## Screening crystals that contain zirconium for a target bulk modulus

The question was which of 14 crystals that contain zirconium had a bulk modulus of 95 GPa, within 6 GPa. The bulk modulus was calculated for one candidate at a time with PET-MAD-S 1.6 in UPET.

Below, each candidate is listed with its formation energy, taken from earlier calculations.

<table>
<tr><th>candidate</th><th>structure</th><th>formation energy (eV/atom)</th></tr>
<tr><td>Zr4HfN5</td><td>R-3m</td><td>-1.97</td></tr>
<tr><td>Zr4NbC3N2</td><td>Imm2</td><td>-1.37</td></tr>
<tr><td>Zr2Ta2Si3Ge</td><td>Pm</td><td>-0.40</td></tr>
<tr><td>ZrHf3N4</td><td>R-3m</td><td>-1.93</td></tr>
<tr><td>Zr2HfN3</td><td>P2_1/m</td><td>-1.96</td></tr>
<tr><td>ZrHfIn3Au3</td><td>Fmm2</td><td>-0.35</td></tr>
<tr><td>Zr3TaC4</td><td>Pm-3m</td><td>-0.97</td></tr>
<tr><td>ZrTi2Ta2N5</td><td>R3m</td><td>-1.58</td></tr>
<tr><td>Zr4Hf3C2N5</td><td>I4mm</td><td>-1.73</td></tr>
<tr><td>ZrHfTa2Si2</td><td>Fmm2</td><td>-0.71</td></tr>
<tr><td>Zr2TiZn</td><td>P4/mmm</td><td>-0.12</td></tr>
<tr><td>Zr3Hf3CN5</td><td>Cm</td><td>-1.79</td></tr>
<tr><td>ZrHfB2</td><td>Pmc2_1</td><td>-0.85</td></tr>
<tr><td>Sc5ZrVTe2</td><td>Amm2</td><td>-0.63</td></tr>
</table>

For crystals that contain zirconium, earlier results indicated that the bulk modulus was mostly lower where the formation energy was higher. This rule guided the search.

The first candidate was ZrTi2Ta2N5, whose bulk modulus came out as 239 GPa.

To bring the value down, Zr2TiZn was calculated next, its formation energy being -0.12 eV/atom and thus higher. The result was 93 GPa.

The crystal therefore met the requirement, and the search stopped here.